This search looks for the biaxial strain in the (001) plane at which the density of ZrMo5N6 (C2/m) hits 8.643 g/cm³ to within 0.010 g/cm³, using r2SCAN as implemented in VASP. Calculations can be done at -0.8, 0, +0.8 and +1.6 %, and at no other setting.

Our first setting is -0.8 %. It gives 8.838 g/cm³.

Our last value was too high, and since stretching a crystal usually lowers its density, we know where to look next. The run at 0 % gives 8.736 g/cm³.

A straight line through the last two runs reaches the target at about +0.73 %. The nearest setting we can use is +0.8 %, and it gives 8.637 g/cm³.

That is close enough to 8.643 g/cm³ to count, so the search ends after three runs.